Choice of share of Hf replaced by Zr for a required lattice parameter b in HfSi2 (Cmcm)

The lattice parameter b of HfSi2 (Cmcm) depends on the share of Hf replaced by Zr. Target: 3.6562 Å, tolerance 0.0010 Å. Each run is a PET-OMAD-S calculation in UPET. The run grid is fixed at 0, 25, 50, 75 and 100 %. Points between these settings cannot be run.

The first run is at 50 %. It gives 3.6484 Å. The value is below target. To find the direction, we run at 0 %. Result: 3.6388 Å. A straight line through the last two runs reaches the target at about 91 %. The nearest available setting is 100 %. It gives 3.6592 Å. The last two points, joined by a straight line, hit the target near 85 %. Next run: 75 %. Result: 3.6538 Å. No setting meets the tolerance. The target 3.6562 Å lies between the results for 75 % and 100 %, two neighbouring settings. Neither is close enough. The nearest is 75 %, with 3.6538 Å. A straight line between the two results reaches the target at about 86 %.